# Selecting from crystals that contain oxygen by band gap

Given 14 crystals that contain oxygen, we look for one whose band gap equals 2.61 eV within 0.20 eV, calculating candidates one by one with r2SCAN-L in VASP 6.6.1. The mean nearest-neighbour distance of each candidate is known from earlier calculations and is listed below.

| candidate | structure | mean nearest-neighbour distance (Å) |
|---|---|---|
| Sc3GaO | Pm-3m | 2.349 |
| Ti2SiGeO8 | I-4m2 | 1.734 |
| SrLaNb2O6 | I-42m | 2.158 |
| ScNbO4 | P2/c | 1.948 |
| Si3SnO8 | Cmmm | 1.807 |
| TiSi3O8 | Cmmm | 1.792 |
| ScWO4 | Cmmm | 1.982 |
| TiO | P-62m | 2.014 |
| CaNiO2 | P4/mmm | 2.031 |
| Ba2WMoO6 | Fm-3m | 2.172 |
| PNO | I2_12_12_1 | 1.577 |
| MgSc2O4 | R3m | 2.016 |
| HfZn2SnO6 | R3 | 2.039 |
| ZnSiO3 | R-3 | 1.817 |

The choice is guided by a trend seen in earlier results for crystals that contain oxygen: a larger mean nearest-neighbour distance mostly comes with a smaller band gap.

For Si3SnO8, the first candidate, the calculation gives 3.76 eV.

The value exceeds the target, so the choice moves to a larger mean nearest-neighbour distance. ScNbO4 (1.948 Å) gives 3.59 eV.

This result is too high. A crystal with a larger mean nearest-neighbour distance is tried next. That is HfZn2SnO6, with a mean nearest-neighbour distance of 2.039 Å. It gives 2.65 eV.

This is the required crystal. The search took three runs.